Determination of the biaxial strain in the (001) plane that gives Fe3Ni2 (P4/mmm) a specified mean nearest-neighbour distance

The aim is to determine at which biaxial strain in the (001) plane the mean nearest-neighbour distance of Fe3Ni2 (P4/mmm) reaches 2.46 Å, within 0.01 Å. This is addressed with calculations at the PET-OMat-S level in UPET 0.3.1. Calculations are available only at -2, -1, 0, +1 and +2 %.

The search begins at 0 %, where the result is 2.49 Å. Stretching a crystal usually moves its atoms apart, as is known. As the value so far is too high, the search continues with -2 %, which produces 2.44 Å. A straight line through the two most recent results suggests the target near -1.2 %. The closest available setting is at -1 %, and there the value is 2.46 Å. The result meets the target of 2.46 Å within the tolerance, so the search stops after three runs.